Out of 12 crystals of two elements, which one has a Debye temperature of 1208.1 K (within 30.0 K)? To find out, we calculated the Debye temperature for the candidates one after the other, using AM05 in SIESTA.

For every candidate the mean atomic mass is already known, and we list it here.

\begin{tabular}{lr}
\hline
candidate & mean atomic mass (u) \\
\hline
LiH (rock salt) & 4.0 \\
YAs (rock salt) & 81.9 \\
InAg3 (Cu3Au type) & 109.6 \\
MoN2 (P6\_3/mmc) & 41.3 \\
PbS (rock salt) & 119.6 \\
PbO (rock salt) & 111.6 \\
InAs (zinc blende) & 94.9 \\
PbSe (rock salt) & 143.1 \\
SrO (rock salt) & 51.8 \\
TaC (rock salt) & 96.5 \\
YS (rock salt) & 60.5 \\
CoSi (P2\_13) & 43.5 \\
\hline
\end{tabular}

Previous results for crystals of two elements suggest that the mean atomic mass and the Debye temperature tend to move in opposite directions: a higher mean atomic mass mostly means a lower Debye temperature. We let this guide our choice.

First we calculated YAs: 358.6 K. The value is below the target, so we picked LiH, which has a lower mean atomic mass (4.0 u). Its result is 1208.1 K. So this is the crystal we were looking for.